**Which of the crystals of space group I4/m that contain nitrogen has the density I want?**

Here the task is to find, among 14 crystals of space group I4/m that contain nitrogen, a crystal whose density is 13.507 g/cm³, with a tolerance of 0.400 g/cm³. Each candidate is calculated separately with r2SCAN, running VASP 6.6.1. What I have to start with is the mean atomic mass of each candidate, listed below.

```
candidate	mean atomic mass (u)
Hf5CN4	96
Li6I3N	44
Sc4AlN5	28
Li6Br3N	30
V4N5	30
Ti4NbN5	35
ZrHf4N5	88
Hf4CrN5	84
ZrTi4N5	35
Ti4CrN5	31
Li6NCl3	16
Ti5CN4	31
Zr5CN4	52
Zr4CrN5	49
```

Earlier results tell me that, for crystals of space group I4/m that contain nitrogen, the density mostly follows the mean atomic mass. This guides which candidate I try next.

Starting with V4N5, I get 5.591 g/cm³.

Too low, then. I move to Hf4CrN5, whose mean atomic mass is higher at 84 u, and get 12.450 g/cm³.

Since the value lies below the target, I choose a crystal with a higher mean atomic mass. This is ZrHf4N5 (88 u), which gives 12.530 g/cm³.

The result is too low. The next candidate should have a higher mean atomic mass, so I take Hf5CN4, with 96 u, and obtain 13.664 g/cm³.

This is near enough to 13.507 g/cm³, and I take this crystal as the one sought.